**Finding the biaxial strain in the (0001) plane that gives AlGa5N6 (P3m1) a chosen minimum direct gap**

For AlGa5N6 (P3m1), the question is which biaxial strain in the (0001) plane brings the minimum direct gap to 2.01 eV within 0.01 eV. Calculations with PBEsol in VASP were used to find out. In practice, runs were possible at the following settings and no others: 0, +0.8, +1.6 and +2.4 %.

At 0 %, the first calculation gives 2.14 eV. The first run used the setting at one end of the available range, and the value it gave was too high. This meant that only the settings on one side of it were left to try, so the next run used +1.6 %, which gave 2.01 eV. This lies close enough to the target of 2.01 eV, and the search was therefore stopped after two runs.